Objective: identify which of 8 crystals that contain oxygen has a Drude plasma energy of 5.92 eV, within 0.09 eV. The Drude plasma energy is calculated with PBEsol in Quantum ESPRESSO 7.5, one candidate at a time.

Candidate volumes per atom from earlier calculations are tabulated below.

```
candidate         volume per atom (Å³)
ReO3 (ReO3 type)                  13.2
RhO2 (rutile)                     10.3
CoPtO2 (R-3m)                     10.1
IrO2 (rutile)                     10.6
Ti2CO (R-3m)                       9.8
Sc2O (I4_1/amd)                   15.1
Ti2O (CdI2 type)                  11.9
RuO2 (rutile)                     10.3
```

Within crystals that contain oxygen, earlier results link a larger volume per atom to a lower Drude plasma energy in most cases. The selection relies on this. The first candidate is CoPtO2, with a Drude plasma energy of 4.63 eV. Since the value falls short of the target, Ti2CO is chosen next for its smaller volume per atom of 9.8 Å³. Result: 5.90 eV. The target of 5.92 eV is met by this crystal, and the search stops here.